Target: a density of 4.31 g/cm³ for CsPbBrCl2 (P4/mmm), within 0.02 g/cm³. The biaxial strain in the (100) plane is varied. Runs use r2SCAN in VASP. Runs are available only at -3, -2, -1 and 0 %.

At 0 %, the first run gives 4.26 g/cm³.

Current value: too low. It is known that stretching a crystal usually lowers its density. That points to -1 %, which gives 4.34 g/cm³. No available setting hits 4.31 g/cm³. Between -1 % and 0 % the result crosses the target, but both ends fall outside the tolerance. Nearest: -1 %, 4.34 g/cm³. Straight-line estimate: about -0.6 %.